At which pressure does the mean nearest-neighbour distance of YCl3 (P6_3/m) come to 2.7496 Å, within 0.0003 Å? We answer this with PBEsol calculations in VASP 6.6.1. At present, runs can be done only at 0, 1, 2 and 3 GPa.

The first run, at 0 GPa, gives 2.7504 Å. So far the result is too high, and pressure usually brings the atoms closer together. The search therefore moves to 2 GPa, giving 2.7460 Å. The target lies between the results at 0 GPa and 2 GPa, so the next run is at 1 GPa, between them. It gives 2.7496 Å. This is close enough to the target, and the search ends after three runs.